Finding the share of Pb replaced by Zn that gives PbS (rock salt) the wanted mean nearest-neighbour distance

Which share of Pb replaced by Zn gives PbS (rock salt) a mean nearest-neighbour distance of 2.65 Å, within 0.02 Å? Calculations with PBEsol in SIESTA 5.4.2 will tell us. Here the choice is fixed in advance: a run is possible at 0, 25, 50, 75 and 100 % and at no other setting.

We start at 25 % and get 2.89 Å.

Since the value is above the target and one run doesn't show the direction, we add a second run at 0 %, which gives 2.97 Å.

A straight line through the last two runs hits the target at about 100 %. The nearest available setting is 100 %, and there we get 2.53 Å.

A linear estimate from the last two runs points to about 73 %. Taking the nearest available setting, 75 %, we get 2.66 Å.

Close enough to 2.65 Å, and the search ends after four runs.